One of 8 crystals that contain oxygen is wanted whose minimum direct gap is 5.333 eV within 0.200 eV. The minimum direct gap comes from PBE runs in GPAW, one crystal per run. The calculations use structures relaxed previously with PBEsol.

For all candidates, the mean atomic mass is known in advance:

| candidate | structure | mean atomic mass (u) |
|---|---|---|
| TaSbO5 | Pm | 54.7 |
| NbBiO4 | Cmmm | 61.0 |
| LiSiNO | Pca2_1 | 16.3 |
| Hf3SnO8 | P3m1 | 65.2 |
| HfGeO4 | I4_1/a | 52.5 |
| LaScAlInO6 | I-4 | 42.2 |
| LuYAl2O6 | R32 | 41.4 |
| RuO2 | fluorite | 44.4 |

Earlier results for crystals that contain oxygen show that those with a higher mean atomic mass mostly have a smaller minimum direct gap. This guides the choice of candidates. First run: HfGeO4, giving 4.402 eV. The result is below the target. We move to a lower mean atomic mass and take RuO2 (44.4 u), which gives 1.085 eV. RuO2 gives a result further from the target than its mean atomic mass would suggest. The mean atomic mass is not all that counts, and the search goes on. Since that is too low, LiSiNO, with a lower mean atomic mass of 16.3 u, is next. Result: 5.648 eV. Too high, so next comes a crystal with a higher mean atomic mass: LuYAl2O6, at 41.4 u. It gives 5.416 eV. This crystal matches the target value 5.333 eV, so the search stops after four runs.